**Finding the strain along [001] under uniaxial stress that gives ZnHgS2 (P2) a target transverse strain**

Which strain along [001] under uniaxial stress gives ZnHgS2 (P2) a transverse strain of 0.690 %, within 0.100 %? We address this with PBEsol calculations in VASP. Calculations are available only at -2.4, -1.2, +1.2 and +2.4 %.

At +2.4 %, the first calculation yields -0.909 %.

The current result is too low. It is known that a crystal that is stretched in one direction usually shrinks across it. This points to -1.2 %, which yields 0.474 %.

The last step went the right way but not far enough. We continue to -2.4 %. It gives 0.960 %.

The search ends without a setting inside the tolerance. The target, 0.690 %, falls between the results of the neighbours -2.4 % and -1.2 %. Of these, -1.2 % is closer, at 0.474 %. A linear estimate places the target at about -1.7 %.

The runs described above are collected below in the order performed.

\begin{tabular}{lr}
\hline
strain (\%) & transverse strain (\%) \\
\hline
2.4 & -0.909 \\
-1.2 & 0.474 \\
-2.4 & 0.960 \\
\hline
\end{tabular}